# Finding the right biaxial strain in the (0001) plane for a chosen effective hole mass in W4Se5S3 (P3m1)

Calculations with r2SCAN+D3(BJ), run in VASP 6.6.1, are used here to find the biaxial strain in the (0001) plane that brings the effective hole mass of W4Se5S3 (P3m1) to 0.69 mₑ within 0.01 mₑ. Runs are possible at -2, -1, 0, +1 and +2 %, and at no other settings.

Starting at 0 %, the calculation gives 0.79 mₑ. The value is above the target. With a single point the direction is unclear, so the next run is at +1 %, giving 0.73 mₑ. A linear estimate puts the target at about +1.7 %. With +2 % as the closest available setting, the calculation returns 0.69 mₑ. That meets the target within the tolerance, so no further runs are needed.